## Finding a crystal with a given Fermi velocity among crystals of space group C222

We have 9 crystals of space group C222. We want one with a Fermi velocity of 8.170 ×10⁵ m/s, give or take 0.300 ×10⁵ m/s. Each candidate is calculated separately with r2SCAN in VASP 6.6.1. From earlier calculations, we already know the mean nearest-neighbour distance of each candidate. Here they are.

```
candidate  mean nearest-neighbour distance (Å)
SiGePb2                                   2.90
V2O                                       1.99
V2H                                       1.78
InPd2Ge                                   2.62
GaAlSb2                                   2.81
GaInSb2                                   2.90
SiGeSn2                                   2.79
InAlSb2                                   2.88
InBSb2                                    2.59
```

Here is a rule of thumb for crystals of space group C222. When the mean nearest-neighbour distance is larger, the Fermi velocity is mostly higher, too. Earlier results support this, and we use it to choose.

We calculate InAlSb2 first and get 10.578 ×10⁵ m/s. That is too high. So we want a crystal whose mean nearest-neighbour distance is smaller. We take InBSb2, with a mean nearest-neighbour distance of 2.59 Å. It gives 8.044 ×10⁵ m/s. This is close enough to 8.170 ×10⁵ m/s. So this crystal is the one we wanted.